Calculations with HSE06 in the unnamed code were used to determine the biaxial strain in its plane for which BSb (single layer) reaches a band gap of 0.63 eV, within 0.01 eV. All structures were relaxed with PBE before these calculations. Calculations are available only at 0, +1.2, +2.4 and +3.6 %, so the answer is limited to these settings.

The search began at 0 %, where the value is 0.55 eV.
With the first run at an extreme setting giving too low a value, there was only one way to go, and +1.2 % was run next, giving 0.60 eV.
The last two runs, joined by a straight line, suggest roughly +1.9 %, and the nearest setting we could use, +2.4 %, yields 0.65 eV.
The neighbouring settings +1.2 % and +2.4 % bracket the target of 0.63 eV, but both results fall outside the tolerance, and the search stops without a match. The nearest result is 0.65 eV at +2.4 %. Joining the two results by a straight line gives about +1.9 % for the target.

Taken together, the runs described above are shown in the table below in the sequence in which they were done.

```
strain (%)  band gap (eV)
0                    0.55
1.2                  0.60
2.4                  0.65
```